**Locating the biaxial strain in the (001) plane at which Rh (fcc) attains a prescribed strain normal to the plane**

The question here is at which biaxial strain in the (001) plane the strain normal to the plane of Rh (fcc) reaches -1.33 %, within 0.10 %, and calculations with r2SCAN in the unnamed plane-wave code are used to answer it. The calculations, however, can be carried out only at the settings -1.6, -0.8, +0.8 and +1.6 %, and the answer must therefore be sought among these values.

The first run, at -1.6 %, gives 1.42 %. It is known that a crystal that is stretched in a plane usually gets thinner across it. With the current value too high, this fixes the side on which the search must continue, and the run with -0.8 % returned 0.70 %. A linear estimate from the last two results places the target at about +1.46 %, so the next run is made at +1.6 %, the closest setting available, and gives -1.39 %. With this value inside the tolerance, the search comes to an end.

For reference, the table below lists every run discussed so far, arranged in the sequence in which each was made.

\begin{tabular}{lr}
\hline
strain (\%) & normal strain (\%) \\
\hline
-1.6 & 1.42 \\
-0.8 & 0.70 \\
1.6 & -1.39 \\
\hline
\end{tabular}